The aim is to find the pressure at which Sr2CaF6 (Immm) has a band gap of 8.34 eV to within 0.04 eV. Each run is an r2SCAN calculation in the unnamed code. All structures were taken from an earlier relaxation with PBEsol. Only 0, 5, 10 and 15 GPa can be used as settings for the runs.

A first calculation at 0 GPa returns 7.74 eV. At the end of the range, the first run fell short of the target. That leaves the settings on one side only. With 5 GPa, the result is 8.05 eV. A straight line through the last two runs reaches the target at about 9.7 GPa. The nearest available setting is 10 GPa, which gives 8.32 eV. This is within the tolerance, so the search ends after three runs.